Question: at which biaxial strain in the (010) plane does the mean nearest-neighbour distance of ZrAl2PbO6 (Imm2) reach 1.944 Å, within 0.002 Å? I answer it with PBEsol calculations in Quantum ESPRESSO 7.5. The settings available to me are -4.5, -3, -1.5 and 0 %, and no others.

At 0 % the first run gives 1.966 Å. The last result is too high, and stretching a crystal usually moves its atoms apart. I therefore chose -1.5 % as the next setting. Result: 1.959 Å. Drawing a straight line through the last two results, I expect the target near -4.7 %. I run the closest setting, -4.5 %, and get 1.925 Å. A straight line through the last two runs reaches the target at about -2.8 %. The nearest available setting is -3 %, which gives 1.945 Å. That is within the tolerance, so I stop here after four runs.